The aim is to find, among 14 crystals of space group P-6m2, one with a formation energy of -0.81 eV/atom within 0.06 eV/atom. Candidates are calculated one after the other with r2SCAN in VASP.

For each candidate, the mean nearest-neighbour distance from earlier calculations is given in the table.

```
candidate,mean nearest-neighbour distance (Å)
Al6CoAg,2.469
SiSn3,2.653
WMo3N4,2.164
HfNb3,2.944
Ba2Cu2AsP,2.760
TiW2N3,2.157
TiNbN2,2.179
ZrWGe2,2.571
ZnGa2GeO6,1.877
Ta4NbN5,2.227
Cu7Au,2.552
MgPbSeS,2.818
HfNbAlC,2.390
TaNbCo6,2.457
```

Earlier results for crystals of space group P-6m2 show that those with a larger mean nearest-neighbour distance mostly have a higher formation energy. This trend guides the choice of candidates.

The search begins with Al6CoAg. Its formation energy is -0.01 eV/atom.

Above the target, the search moves to a smaller mean nearest-neighbour distance and takes TiW2N3 (2.157 Å). This gives -0.83 eV/atom.

This result lies within the tolerance, so this crystal is the one looked for.